# Searching crystals that contain silver for a target density

Here the aim was a density of 8.42 g/cm³, within 0.50 g/cm³, among 11 crystals that contain silver. Each candidate was calculated in turn at the r2SCAN+rVV10 level in VASP.

The table below lists the known mean atomic mass of each candidate.

| candidate | mean atomic mass (u) |
|---|---|
| TiCu4Ag (F-43m) | 68.3 |
| CaAg2H2Cl2 (P4/mmm) | 47.0 |
| NiAg2Sn (Heusler) | 98.3 |
| AgPt3 (Cu3Au type) | 173.3 |
| AgW3 (Cmmm) | 164.8 |
| AgAuS2 (C2/m) | 92.2 |
| CuAgPdSn (F-43m) | 99.1 |
| Al3Ag (Cu3Au type) | 47.2 |
| AgPt2IrMo4 (Pmm2) | 134.3 |
| LiAg (CsCl type) | 57.4 |
| Ag2O (antifluorite) | 77.2 |

Guided by earlier results for crystals that contain silver, candidates were chosen on the basis that a higher mean atomic mass mostly goes with a higher density among them.

1. For NiAg2Sn, the first candidate, the calculated density is 9.88 g/cm³.
2. With the value above the target, we turned to Ag2O, whose mean atomic mass is lower at 77.2 u, giving 8.41 g/cm³.

Accordingly, this is the crystal being sought, found after two runs.